The aim here is to find the biaxial strain in the (110) plane at which Ca6SiSnO2 (P4/mmm) has a mean nearest-neighbour distance of 2.51 Å, give or take 0.01 Å. Each run uses PBEsol in VASP. For this, the options are -2.4, -1.2, 0, +1.2 and +2.4 %, with nothing outside that list.

Run one is at 0 % and comes out at 2.55 Å.

The current value is too high. It is known that stretching a crystal usually moves its atoms apart, so -2.4 % is the sensible next setting. It gives 2.51 Å.

This result is within tolerance, and the search is done.